**Determination of the biaxial strain in the (001) plane at which NiPd3Si2Ge2 (Pm) attains a target density**

The aim was to find the biaxial strain in the (001) plane for which the density of NiPd3Si2Ge2 (Pm) equals 7.923 g/cm³ to within 0.010 g/cm³. To this end, PBE calculations were run with CP2K. Runs are available at -1, 0, +1 and +2 % only.

Initially, 0 % was used, and 7.846 g/cm³ was obtained. So far the result is too low. It is known that stretching a crystal usually lowers its density. Accordingly, -1 % is chosen as the next setting, and 7.919 g/cm³ is obtained. The target of 7.923 g/cm³ is thus met within the tolerance, and the search is ended after two runs.